Basal-plane lattice thermal conductivity at 300 K across crystals of space group R-3m that contain nitrogen: locating a match

One candidate at a time, PBEsol calculations in VASP give the basal-plane lattice thermal conductivity at 300 K of 9 crystals of space group R-3m that contain nitrogen until one reaches 13 W/(m K), within 1 W/(m K). Earlier calculations give the transverse speed of sound of each candidate:

```
candidate,transverse speed of sound (km/s)
Y2ScInN4,4.17
Sr2IN,2.36
Zr3Ge3N8,3.54
ScAl2InN4,5.16
ZnGeN2,3.76
Y2ScGaN4,3.82
Sc2AlInN4,4.74
Y2ScAlN4,4.67
ScAl2GaN4,5.80
```

The choice rests on earlier results for crystals of space group R-3m that contain nitrogen. There, the basal-plane lattice thermal conductivity at 300 K is mostly higher where the transverse speed of sound is higher. The first candidate is Sr2IN. Its basal-plane lattice thermal conductivity at 300 K comes out as 3 W/(m K). Below target, so ScAl2InN4 is chosen for its higher transverse speed of sound of 5.16 km/s. It yields 13 W/(m K). This is the crystal that was looked for.